We wish to identify which of 11 films that contain oxygen comes within 0.100 eV of a minimum direct gap of 2.909 eV. Each candidate is calculated separately in VASP 6.6.1 with HSE06.

The table below lists the mean nearest-neighbour distance of each candidate, as known from earlier calculations.

| candidate | crystal structure | film | mean nearest-neighbour distance (Å) |
|---|---|---|---|
| LiInSi2O6(001) | C2/c | 7.6 Å | 1.68 |
| SrGeTeO6(11-20) | P312 | 7.6 Å | 1.90 |
| NbAlO4(010) | P2_12_12 | 7.4 Å | 1.86 |
| CaAl2O4(010) | P2_1/m | 5.7 Å | 1.92 |
| Ta2O5(001) | C2/c | 8.0 Å | 1.84 |
| KTlO(010) | C2/m | 5.4 Å | 2.33 |
| GaSiO3(11-20) | P-31m | 7.0 Å | 1.74 |
| La2O3(10-11) | P-3m1 | 8.9 Å | 2.28 |
| TaNO(110) | P2_1/c | 3.5 Å | 1.91 |
| SnO2(101) | rutile | 5.3 Å | 1.99 |
| Ta2ZnO6(100) | P4_2/mnm | 9.5 Å | 1.90 |

It helps to know a trend seen in earlier results for films that contain oxygen: a larger mean nearest-neighbour distance usually comes with a smaller minimum direct gap. We rely on this trend when picking candidates.

We begin with La2O3(10-11). Its minimum direct gap comes out as 2.128 eV. Because this is too low, the next run is for SnO2(101), a crystal with a smaller mean nearest-neighbour distance (1.99 Å). It yields 2.408 eV. This is too low, so we next choose a crystal with a smaller mean nearest-neighbour distance: TaNO(110), whose mean nearest-neighbour distance is 1.91 Å. It gives 2.937 eV. This is the crystal we were looking for, and the search ends here after three runs.